Looking for the right surface energy among films with (11-20) faces

Goal: find, among 12 films with (11-20) faces, a crystal with a surface energy of 2.10 J/m², within 0.07 J/m². We run PBE in VASP on one candidate at a time.

From earlier calculations we already know the mean nearest-neighbour distance for every candidate. The table lists them.

| candidate | crystal structure | film | mean nearest-neighbour distance (Å) |
|---|---|---|---|
| GaAlP2(11-20) | P3m1 | 7.8 Å | 2.34 |
| Pd2Ir2SiGe(11-20) | P3m1 | 8.2 Å | 2.45 |
| GaInAsN(11-20) | R3m | 3.8 Å | 2.06 |
| GaAlN2(11-20) | R-3m | 8.9 Å | 1.97 |
| In2CO(11-20) | P3m1 | 5.6 Å | 2.16 |
| Ti(11-20) | hcp | 10.3 Å | 2.77 |
| Ti2SnC(11-20) | P6_3/mmc | 4.8 Å | 2.25 |
| SnPb4Se5(11-20) | R-3m | 8.7 Å | 2.86 |
| LuYO3(11-20) | P3m1 | 5.4 Å | 2.12 |
| CdSnSb2(11-20) | R3m | 4.7 Å | 2.79 |
| LaYO3(11-20) | P3m1 | 9.5 Å | 2.26 |
| Ge4SnTe4S(11-20) | R3m | 4.2 Å | 2.71 |

Here's a helpful pattern: among films with (11-20) faces, the mean nearest-neighbour distance and the surface energy tend to move in opposite directions. A larger mean nearest-neighbour distance mostly means a lower surface energy.

Starting with CdSnSb2(11-20), the result is 0.27 J/m². Too low. Next is GaAlN2(11-20), whose mean nearest-neighbour distance is smaller at 1.97 Å, and it gives 2.22 J/m². The linear estimate from the last two results says mean nearest-neighbour distance should be about 2.02 Å. We take GaInAsN(11-20), with 2.06 Å, the closest left, and get 0.43 J/m². So here's where we ended up after three runs. Going by the results and the rule we searched with, the crystal we want should have a mean nearest-neighbour distance between 1.97 Å and 2.06 Å. None of the candidates we haven't tried falls in that window, though. The closest we got was GaAlN2(11-20), at 2.22 J/m².